Sought is the one among 12 antimony-doped crystals whose substitution energy equals 0.69 eV within 0.09 eV. Each candidate is calculated in turn with PET-OMat-S using UPET.

For each candidate, earlier calculations provide the change in volume per atom:

```
candidate    crystal structure                                                              defect  change in volume (%)
GeSn3O8                     P2                                          Sb-doped, cell of 24 atoms                 1.185
Pt2Ge                    P-62m                                          Sb-doped, cell of 27 atoms                 2.227
SiGe                  wurtzite                                          Sb-doped, cell of 36 atoms                 1.383
Zn4CdSe4S                  R3m                                          Sb-doped, cell of 30 atoms                 2.780
MgSnO3                     R-3                                          Sb-doped, cell of 40 atoms                 3.064
GeSnO4                  Pmn2_1                                          Sb-doped, cell of 24 atoms                 0.828
Zn5Be2Se3S4                R3m                                          Sb-doped, cell of 42 atoms                 1.183
PtTe                      R-3m  Sb-doped, +1% biaxial strain in the (0001) plane, cell of 28 atoms                -0.441
Si6GeSn5                  P3m1                                          Sb-doped, cell of 36 atoms                 0.319
MgZn4BeSe6                P3m1                                          Sb-doped, cell of 36 atoms                 2.629
SiGeSnN4                    Pm                                          Sb-doped, cell of 28 atoms                 2.110
ZnSnO3                     R32                                          Sb-doped, cell of 40 atoms                 0.114
```

In earlier results for antimony-doped crystals, those with a larger change in volume per atom were mostly the ones with a higher substitution energy. This is used to pick the next candidate. For Sb-doped Zn4CdSe4S, the first candidate, the result is 2.32 eV. With the value above the target, Sb-doped SiGe is tried next for its smaller change in volume per atom of 1.383 %. The result is 0.70 eV. That is close enough to 0.69 eV, so the search stops after two runs.